The task was to find which of 12 crystals of space group Cmmm that contain nitrogen had a density of states near the Fermi level of 0.26 states/eV per atom, within 0.01 states/eV per atom. The density of states near the Fermi level was calculated with PBE in SIESTA 5.4.2 for one candidate at a time. The atomic positions and cell shapes came from an earlier relaxation with PBEsol.

The known mean atomic mass of the candidates is listed in the next table.

| candidate | mean atomic mass (u) |
|---|---|
| HfCr3N4 | 48.8 |
| Hf4C3N | 95.5 |
| TaNF | 71.3 |
| Ti3MoN4 | 36.9 |
| Hf3MoN4 | 85.9 |
| Zr3MoN4 | 53.2 |
| Mn2Co2N | 48.3 |
| NbNF | 42.0 |
| Zr3HfN4 | 63.5 |
| VNF | 28.0 |
| HfTi3N4 | 47.3 |
| Hf4CN3 | 96.0 |

Among crystals of space group Cmmm that contain nitrogen, a higher mean atomic mass had mostly come with a lower density of states near the Fermi level in earlier results, so this trend was followed when picking candidates.

For the first candidate, HfTi3N4, the density of states near the Fermi level was 0.40 states/eV per atom. Since the result was above the target, I moved to a higher mean atomic mass and took TaNF (71.3 u). This gave 0.41 states/eV per atom. Against the rule of thumb, TaNF took the result further from the target. The mean atomic mass was clearly not the only thing that counted, and the search went on. To bring the value down, a candidate with a higher mean atomic mass was needed. The choice was Hf4CN3, at 96.0 u, and its result was 0.24 states/eV per atom. A linear estimate based on the last two results gave a mean atomic mass of about 93.1 u. The closest remaining candidate, Hf4C3N at 95.5 u, gave 0.16 states/eV per atom. Contrary to the rule of thumb, the result for Hf4C3N was further from the target. So the mean atomic mass was not all that counted, and I carried on with the search. Because the result was too low, the search turned to a lower mean atomic mass. Hf3MoN4, with a mean atomic mass of 85.9 u, gave 0.26 states/eV per atom. This identified the crystal that had been sought, so no more candidates were checked.